Search among crystals with the Heusler structure for a given longitudinal speed of sound

Goal: a longitudinal speed of sound of 2.967 km/s, within 0.200 km/s, among 15 crystals with the Heusler structure. One candidate per run, calculated with r2SCAN in VASP.

Earlier calculations give the volume per atom of each candidate:

\begin{tabular}{lr}
\hline
candidate & volume per atom (Å³) \\
\hline
TiAlNi2 & 12.5 \\
TiNbRu2 & 15.1 \\
MnCo2Si & 10.9 \\
V2FeMo & 12.9 \\
HfRu2Sn & 16.4 \\
ScTaFe2 & 14.2 \\
FeCo2Pb & 14.0 \\
TiCo2Sn & 13.9 \\
NbAlFe2 & 12.7 \\
FeCo2Ge & 11.6 \\
Cs2BrCl & 38.1 \\
GaFeCo2 & 11.4 \\
AlGaRu2 & 13.4 \\
LaAlHg2 & 24.4 \\
ZrGaCo2 & 13.7 \\
\hline
\end{tabular}

In earlier results on crystals with the Heusler structure, volumes per atom and longitudinal speeds of sound mostly move in opposite directions, a larger volume per atom going with a lower longitudinal speed of sound. The search relies on this.

1. Run 1: AlGaRu2, giving 6.368 km/s.
2. The result lies above the target, so the search moves to a larger volume per atom. LaAlHg2, at 24.4 Å³, gives 2.664 km/s.
3. Next, with a smaller volume per atom: TiNbRu2 (15.1 Å³), giving 6.113 km/s.
4. Since the value is too high, the next candidate is HfRu2Sn, whose volume per atom is larger (16.4 Å³). Result: 5.513 km/s.

The search ended without a match. Based on the results so far and the search rule, the wanted crystal should have a volume per atom between 16.4 Å³ and 24.4 Å³, but no untried candidate falls in that range. The closest result was that of LaAlHg2, at 2.664 km/s.